### Search for the strain along [010] under uniaxial stress that gives CuAuSn2 (Pmma) a target uniaxial stress

The question is at which strain along [010] under uniaxial stress the uniaxial stress of CuAuSn2 (Pmma) reaches -0.77 GPa, within 0.10 GPa. Calculations with PBE in GPAW 26.7.0 answer it. Calculations can be performed at -3, -1.5, +1.5 and +3 % and at no other setting.

The first run is made at +3 %. It gives 1.01 GPa.

The last result was too high. It follows from physics that more stretching needs more tensile stress. The search accordingly proceeds to -1.5 %. The run gives -0.77 GPa. The target of -0.77 GPa is met within the tolerance. The search stops here.